The question is which of 10 crystals that contain lead has a maximum zone-centre phonon frequency without LO shift of 726.75 cm⁻¹, within 20.00 cm⁻¹. The maximum zone-centre phonon frequency without LO shift is calculated for one candidate at a time with SevenNet-0 in SevenNet.

For reference, volume per atom is listed below for all candidates, taken from calculations made earlier.

| candidate | structure | volume per atom (Å³) |
|---|---|---|
| Ge2Sn2Pb3C3 | R3m | 22.305 |
| ZrAl2PbO6 | R32 | 10.706 |
| TiSnPb2S6 | Pmm2 | 26.070 |
| Hf3SnPb2O9 | P-3m1 | 14.356 |
| Cu5Pb2O6 | P-31m | 13.929 |
| SrDyPbSbO6 | F-43m | 14.814 |
| Pb6Te5O | C2/m | 33.390 |
| SnPb2SeS2 | P3m1 | 27.351 |
| SnPb6Te7 | R-3 | 35.059 |
| HfRuPb2O6 | I4mm | 13.622 |

The candidates were chosen with the help of a trend seen in earlier results for crystals that contain lead: where the volume per atom is larger, the maximum zone-centre phonon frequency without LO shift is mostly lower.

A first calculation for SnPb2SeS2 yields 217.38 cm⁻¹.

The value lies below the target, and a candidate with a smaller volume per atom is taken: ZrAl2PbO6 (10.706 Å³), which gives 769.92 cm⁻¹.

The linear estimate from the last two results is a volume per atom of about 12.006 Å³. The remaining candidate nearest to that is HfRuPb2O6, at 13.622 Å³, and it gave 731.17 cm⁻¹.

This crystal is therefore the one that was sought, and the search ends after three runs.